Finding the pressure that gives B2SbAs (P-4m2) a chosen band gap

We want to find the pressure at which B2SbAs (P-4m2) has a band gap of 0.66 eV, with a tolerance of 0.01 eV. To do this, we run PBEsol+D3(BJ) calculations in GPAW 26.7.0 at several settings. Only a fixed set of settings is available for the runs, namely 0, 4, 8 and 12 GPa.

Our first calculation is at 0 GPa. The result is 0.72 eV.

With the starting setting at one extreme and its result too high, the remaining options all lay in one direction. Following that direction, 8 GPa was run next and gave 0.66 eV. This meets the target within the tolerance, and the search stops here. All together, two runs were made.